**Tuning the density of ZrHfNi2Si4 (Pm) by biaxial strain in the (001) plane**

The aim is to find the biaxial strain in the (001) plane that brings the density of ZrHfNi2Si4 (Pm) to 7.40 g/cm³, to within 0.01 g/cm³. Calculations use PBEsol in Quantum ESPRESSO 7.5. Only the settings -0.75, 0, +0.75 and +1.5 % are available for runs.

At 0 %, the first result is 7.45 g/cm³. Next comes +1.5 %, chosen because stretching a crystal usually lowers its density and the value so far is too high. This run gives 7.35 g/cm³. Drawing a straight line through the last two points puts the target near +0.75 %. We run the closest available setting, +0.75 %, and get 7.40 g/cm³. That is close enough to the target of 7.40 g/cm³, and the search stops here.